The aim is to identify which of 12 crystals that contain palladium has a transverse speed of sound of 2.779 km/s, to within 0.050 km/s. The transverse speed of sound is calculated with MACE-MPA-0 in MACE, one candidate at a time.

The following table lists the known mean atomic mass of each candidate.

```
candidate	mean atomic mass (u)
FeCo3Ni3Pd (P4mm)	64.4
AuPdBi4Sb4 (C222)	162.6
PdPtBiSb (P3m1)	158.1
SrZrPd4Si4 (P4mm)	71.7
CoPdPt (P3m1)	120.1
PdPtTe4 (Pca2_1)	135.3
Zn2PdPtO4 (R-3m)	62.0
CoNi2PdSi8 (Cm)	42.3
AlPd2Si2 (P-3m1)	59.2
Fe3CoNiPd (Amm2)	65.3
Pd6Si2Ge (P-62m)	85.3
Pd4Se5S3 (R3)	76.4
```

In selecting candidates, use is made of the observation, based on earlier results for crystals that contain palladium, that a higher mean atomic mass is mostly associated with a lower transverse speed of sound.

For Pd6Si2Ge, the first crystal considered, the transverse speed of sound comes out as 2.115 km/s. Since the result falls short of the target, the next candidate is chosen with a lower mean atomic mass. This is AlPd2Si2, with a mean atomic mass of 59.2 u, and its calculation yields 1.650 km/s. The result for AlPd2Si2 moved away from the target, contrary to the rule of thumb, which shows that the mean atomic mass is not the only factor. To raise the result, a candidate with a lower mean atomic mass is selected, namely CoNi2PdSi8 (42.3 u). It yields 2.797 km/s. With this result, the crystal sought has been found, the target of 2.779 km/s having been met after three runs.